At which share of N replaced by C does the product of resistivity and mean free path of TiN (rock salt) reach 11.0 ×10⁻¹⁶ Ω m², within 0.9 ×10⁻¹⁶ Ω m²? We answer this with PBEsol calculations in VASP 6.6.1. The available runs cover 0, 33.3, 66.7 and 100 % and no other settings.

At 100 %, the first calculation yields 23.2 ×10⁻¹⁶ Ω m². An extreme setting gives the first value, and that value is too high. The search therefore continues on the one remaining side with 33.3 %, which returns 7.9 ×10⁻¹⁶ Ω m².

The target lies between the results at 33.3 % and 100 %, so the next run uses 66.7 %, between the two. It gives 11.0 ×10⁻¹⁶ Ω m². That is within the tolerance, which ends the search after three runs.